Suppose we need a crystal with a shear modulus of 32.0 GPa, within 1.0 GPa, from a set of 12 crystals of space group Cm that contain phosphorus. Calculations with PET-OMAD-S in UPET 0.3.1 are done for one candidate after another. We begin from the formation energy of each candidate, known from earlier calculations and shown in the table below.

| candidate | formation energy (eV/atom) |
|---|---|
| Al3In3As5P | -0.3095 |
| Al2Ga3As2P3 | -0.4138 |
| AlIn5As3P3 | -0.2442 |
| AlGaIn4AsP5 | -0.2682 |
| AlGaIn4Sb2P4 | -0.2014 |
| Al3As2P | -0.4728 |
| Ca2AsP5 | -0.6451 |
| Al3In3AsP5 | -0.3547 |
| Ta2SbPS2 | -0.7173 |
| Al6Sb2As3P | -0.3242 |
| B6AsP5 | -0.3638 |
| Al6Sb3AsP2 | -0.2835 |

The choice is guided by a trend seen in earlier results for crystals of space group Cm that contain phosphorus: a higher formation energy mostly comes with a lower shear modulus.

The search opens with B6AsP5, whose shear modulus is 127.5 GPa. This is too high, so we turn to a crystal with a higher formation energy: AlGaIn4Sb2P4, with -0.2014 eV/atom. It gives 28.7 GPa. Joining the two most recent results by a straight line, the target should lie at a formation energy of roughly -0.2068 eV/atom. We therefore try AlIn5As3P3 (-0.2442 eV/atom) and obtain 28.6 GPa. Contrary to the rule of thumb, AlIn5As3P3 takes us further from the target. The formation energy alone does not decide the outcome. Since the result is too low, we move to AlGaIn4AsP5, whose formation energy of -0.2682 eV/atom is lower. Its result is 32.8 GPa. The result agrees with 32.0 GPa within the tolerance, so this is the crystal that was sought.